For AlInO3 (R3m), the volume per atom depends on strain along [0001] under uniaxial stress. Which value gives 10.751 Å³, within 0.006 Å³? LDA calculations in SIESTA decide. We may pick from -0.8, 0, +0.8 and +1.6 %. No other setting can be run.

At +0.8 %, the first run gives 10.713 Å³. We know that stretching a crystal usually gives it more volume. The current value is too low. This points to +1.6 % as the next setting. The result is 10.752 Å³. This is within the tolerance. The search ends.